Which of 12 crystals that contain titanium has a band gap of 1.2 eV, within 0.2 eV? The band gap is calculated with HSE06 in VASP, one candidate at a time.

Earlier calculations give the mean nearest-neighbour distance of each candidate:

| candidate | structure | mean nearest-neighbour distance (Å) |
|---|---|---|
| ZrTiO4 | Pmma | 1.98 |
| Ti4PdPt3Ge4 | P-43m | 2.56 |
| Ti2SnPbO6 | I4mm | 1.95 |
| TiP | rock salt | 2.47 |
| TiAl3 | Cu3Au type | 2.80 |
| Li2TiN2 | P-3m1 | 1.99 |
| TiSiO4 | P2_1 | 1.69 |
| TiCu2HgS4 | I-42m | 2.32 |
| TiSiO4 | F-43m | 1.65 |
| BaTiS3 | P4mm | 2.52 |
| TiO2 | Fd-3m | 1.80 |
| SrTiO3 | cubic perovskite | 2.11 |

Earlier results for crystals that contain titanium show that those with a larger mean nearest-neighbour distance mostly have a smaller band gap. This guides the choice among the candidates.

Starting with BaTiS3, the result is 0.4 eV. This is too low, so the next candidate has a smaller mean nearest-neighbour distance: TiP, at 2.47 Å. It gives 0.0 eV. This goes against the rule of thumb: the value for TiP lies further from the target. Other factors besides the mean nearest-neighbour distance play a part. To raise the result, a crystal with a smaller mean nearest-neighbour distance is taken: TiCu2HgS4 (2.32 Å). Its result is 1.3 eV. This crystal meets the target of 1.2 eV within the tolerance and is the one that was looked for.